For Cd3Ni4Ge3 (P2/m), we vary the pressure and calculate the lattice parameter b with PBEsol in SIESTA 5.4.2 until it meets 3.898 Å, within 0.007 Å. The available runs cover 0, 5, 10, 15 and 20 GPa and no other settings.

The first run, at 0 GPa, gives 4.045 Å. The current result is too high, and pressure usually shortens the lattice parameters. The next run therefore uses 5 GPa and yields 4.000 Å. The last two runs, joined by a straight line, point to roughly 16.3 GPa. At 15 GPa, the nearest available setting, the result is 3.931 Å. A linear estimate from the last two runs puts the target near 19.8 GPa. We run at 20 GPa, the closest available setting, and obtain 3.899 Å. The result matches the target of 3.898 Å within the tolerance, and the search stops after four runs.

All runs described above appear in the table below, in the order in which they ran.

| pressure (GPa) | b (Å) |
|---|---|
| 0 | 4.045 |
| 5 | 4.000 |
| 15 | 3.931 |
| 20 | 3.899 |